Target volume per atom of K2CdHgCl6 (P4/mmm): search over pressure

At which pressure does the volume per atom of K2CdHgCl6 (P4/mmm) reach 27.0 Å³, within 0.1 Å³? This is determined by calculations with PBE in SIESTA. No settings other than 0, 1.5, 3 and 4.5 GPa were considered in the calculations.

First, a run at 0 GPa is performed, giving 28.9 Å³. The next run used 3 GPa, which gave 27.0 Å³. This setting was chosen on the side indicated by physics, since pressure lowers the volume per atom and the preceding value was too high. The target 27.0 Å³ is thereby reached within the tolerance, and no further runs were made.